The question here is at which biaxial strain in the (110) plane the Fermi velocity of MgCuBi (half-Heusler) comes within 0.01 ×10⁵ m/s of 7.59 ×10⁵ m/s. I answered it with PW91 calculations in GPAW. All calculations start from structures that I relaxed earlier with PBEsol. Calculations are possible at 0, +0.75, +1.5 and +2.25 % only, and at no other setting.

The first run, at 0 %, gives 7.68 ×10⁵ m/s. My first run used a setting at one end of the range, and its value came out too high. That leaves only the settings on one side, so I ran +0.75 % next. It gives 7.59 ×10⁵ m/s. The result meets the target of 7.59 ×10⁵ m/s within the tolerance, so the search ends after two runs.